Finding a crystal with a set elastic constant C33 among crystals that contain oxygen

Among 9 crystals that contain oxygen, we look for one with an elastic constant C33 of 135.69 GPa within 6.00 GPa. SevenNet-0 calculations in SevenNet handle one candidate after the other.

Earlier calculations supply these values of the volume per atom for the candidates:

```
candidate  structure  volume per atom (Å³)
Sc2SnPbO6         R3                13.486
Rb3AgO2         R-3c                26.457
Ca3BPO3     P6_3/mmc                16.742
LaFe2BiO6         R3                12.715
YTlO3            R32                15.044
Ta3RuO8          R-3                10.849
AlInO3            R3                11.198
Na2TaNbO6        R-3                12.312
Cs2Ga2SO3       R-3m                22.645
```

For crystals that contain oxygen, earlier results link a larger volume per atom to a lower elastic constant C33 in most cases, and the choice of the next candidate follows this trend. Cs2Ga2SO3 comes first and gives an elastic constant C33 of 81.54 GPa. The result falls short of the target. We pick YTlO3, with a smaller volume per atom of 15.044 Å³, and obtain 136.16 GPa. This is the crystal the search looks for, so the search stops.